Calculations with r2SCAN in GPAW were run one candidate at a time to find which of 11 crystals of space group Cm had a minimum direct gap of 4.12 eV, within 0.20 eV.

Before the search began, we collected the mean nearest-neighbour distance of each candidate from earlier calculations, as shown in the table.

```
candidate    mean nearest-neighbour distance (Å)
GaAl3As4                                   2.457
Al2SiGeO7                                  1.705
Ge2Sb2Te3S2                                2.601
Si5Ge6Sn                                   2.418
ZrSnSe2S2                                  2.589
Mg2TiSiO6                                  1.778
AlInTlAs3                                  2.528
Al2GaBAs4                                  2.281
CdCu2SiSeS3                                2.256
Cd3HgSe2S2                                 2.584
ScAl3N4                                    1.908
```

We used a trend seen in earlier results for crystals of space group Cm: a larger mean nearest-neighbour distance mostly went with a smaller minimum direct gap.

First, Al2SiGeO7 was calculated, giving a minimum direct gap of 4.43 eV. Since the value was too high, the next candidate had a larger mean nearest-neighbour distance. This was Mg2TiSiO6, with a mean nearest-neighbour distance of 1.778 Å, and it gave 4.23 eV. With this result close enough to 4.12 eV, the search among the crystals was complete.